Finding the biaxial strain in its plane that gives SnO (single layer) a chosen minimum optical phonon frequency

The question: at which biaxial strain in its plane does the minimum optical phonon frequency of SnO (single layer) reach 108.7 cm⁻¹, within 0.4 cm⁻¹? Calculations with LDA in CP2K 2026.2 answer it. Only the settings 0, +1, +2 and +4 % are open to us.

First run: at 0 %, the result is 112.6 cm⁻¹.

The first run used an extreme setting. Its value is too high. Only settings on one side remain. The next run uses +1 %. It gives 110.7 cm⁻¹.

A straight line through the last two runs reaches the target at about +2.1 %. The nearest available setting is +2 %. It gives 108.7 cm⁻¹.

The target is reached at +2 %, with 108.7 cm⁻¹. This took three runs.